To identify which of 11 crystals that contain tin reaches a minimum direct gap of 1.303 eV, within 0.060 eV, the candidates are calculated in turn with r2SCAN in GPAW.

For each candidate, the formation energy from earlier calculations is shown in the table.

| candidate | formation energy (eV/atom) |
|---|---|
| Na2SnAs2 (Ibam) | −0.4256 |
| Cu2ZnSnS4 (I-4) | −0.5968 |
| MgSnS3 (Cm) | −0.8528 |
| BaSn2PbO6 (Pmm2) | −2.0085 |
| CdSnO3 (Pnma) | −1.6382 |
| ZnSn2O3 (C2/m) | −1.3444 |
| Hf2Sn2SeS7 (Cm) | −1.0930 |
| CdSnTeSe (Ima2) | −0.3384 |
| Cu2ZnSnS4 (I-42m) | −0.5938 |
| Ge6Sn2TeSe7 (Pm) | −0.2063 |
| SiSn (wurtzite) | 0.1539 |

It is known from earlier results for crystals that contain tin that the minimum direct gap is mostly smaller when the formation energy is higher. The search is directed accordingly.

For CdSnO3, taken first, the minimum direct gap is found to be 1.583 eV.

This is too high, so a crystal with a higher formation energy is taken next: ZnSn2O3, with −1.3444 eV/atom. It gives 1.984 eV.

With ZnSn2O3, the search moves away from the target despite the rule of thumb, indicating that the formation energy is not all that counts. Further candidates are considered. Since the target has been exceeded, MgSnS3 is chosen for its higher formation energy of −0.8528 eV/atom, and it gives 1.358 eV.

The target value of 1.303 eV is reached with this crystal, after three runs in total.